# Search for the thickness of a film with (111) faces at which Na2Te (antifluorite) reaches a target minimum direct gap

For Na2Te (antifluorite), the thickness of a film with (111) faces is varied until the minimum direct gap comes within 0.01 eV of 2.09 eV, with each setting calculated in CP2K at the LDA level. Runs are possible at the following settings only: 4.1, 8.2, 12.3 and 16.4 Å.

Starting at 8.2 Å, the first result is 2.17 eV.

Because a single run gives no indication of how the setting should be changed to lower the value, a second run is performed at 16.4 Å. The result is 2.05 eV.

The target is enclosed by the runs at 8.2 Å and 16.4 Å. A setting between them, 12.3 Å, is therefore chosen, and 2.08 eV is obtained.

With this result inside the tolerance, the search is complete after three runs.

The table below lists each run described above, in the order of execution.

```
thickness (Å)	minimum direct gap (eV)
8.2	2.17
16.4	2.05
12.3	2.08
```